## Adjusting pressure to reach a set phonon-limited resistivity at 300 K for ScP (rock salt)

At which pressure does the phonon-limited resistivity at 300 K of ScP (rock salt) reach 10.47 μΩ cm, within 0.20 μΩ cm? This is answered with PBEsol calculations in the unnamed plane-wave code. The accessible settings are limited to 0, 4, 8 and 16 GPa, and no intermediate values can be run.

The first run, at 0 GPa, gives 12.13 μΩ cm.
With the first run at the end of the available range and its result too high, all remaining candidates lie on one side. 4 GPa is tried next and gives 10.55 μΩ cm.
The search is complete, since this value is within the tolerance.